This entry seeks, among 11 crystals that contain hafnium, one with an effective electron mass of 0.839 mₑ, within 0.030 mₑ. The effective electron mass is calculated for one candidate at a time with vdW-DF-cx in SIESTA 5.4.2. All structures were first relaxed with PBEsol. Earlier calculations give the minimum direct gap of each candidate, as listed below.

| candidate | structure | minimum direct gap (eV) |
|---|---|---|
| Sr2HfPbO6 | P4/mmm | 1.18 |
| Ba2SrHf3O9 | Pmm2 | 3.81 |
| BaCaHf2O6 | P4/mmm | 3.88 |
| ZrHfO4 | Pmmn | 4.15 |
| HfGeO4 | Cmmm | 1.52 |
| ZrHfO4 | P-4m2 | 4.30 |
| BaHf2PbO6 | Pmm2 | 3.68 |
| ZrHf3O8 | I-42m | 4.39 |
| KLaHf2O6 | Pmm2 | 3.72 |
| HfO2 | P2_1/c | 4.02 |
| HfSnO4 | P-4m2 | 1.95 |

Within crystals that contain hafnium, earlier results link a larger minimum direct gap to a larger effective electron mass in most cases, which guides the choice of candidates.

A first calculation, for KLaHf2O6, yields 0.627 mₑ. The value is below the target. A candidate with a larger minimum direct gap, ZrHf3O8 at 4.39 eV, gives 0.823 mₑ. This is the crystal the search was looking for, found after two runs.